## Setting the volume per atom of MgCd3S4 (Cmmm) through the choice of biaxial strain in the (001) plane

Which biaxial strain in the (001) plane gives MgCd3S4 (Cmmm) a volume per atom of 18.48 Å³, within 0.04 Å³? Runs with PBEsol in VASP 6.6.1 settle it. You can run the calculation at -3.6, -2.4, -1.2 and 0 %, but at no other setting.

A first calculation at 0 % yields 19.23 Å³. The value so far is too high. Since stretching a crystal usually gives it more volume, the next setting is -1.2 %, which gives 18.96 Å³.

The linear estimate from the last two runs is about -3.3 %, so the next run is at -3.6 %, the closest available setting: 18.46 Å³. The result is close enough to 18.48 Å³, and the search ends here.